**Finding the pressure that sets the lattice parameter c of Nb3WO8 (Immm)**

The target is a lattice parameter c of 6.89 Å for Nb3WO8 (Immm), with a tolerance of 0.01 Å. The pressure is varied, and each setting is calculated with PET-MAD-S 1.6 in UPET 0.3.1. Only the values 0, 5, 10 and 20 GPa can be sampled in the calculations.

At 0 GPa, the first run gives 6.97 Å.

The value so far is too high. We know that pressure usually shortens the lattice parameters. The next run therefore used 5 GPa. It gave 6.93 Å.

A straight line through the last two runs reaches the target at about 10.0 GPa. The nearest available setting is 10 GPa, which gives 6.90 Å.

This meets the target of 6.89 Å within the tolerance. The search ends.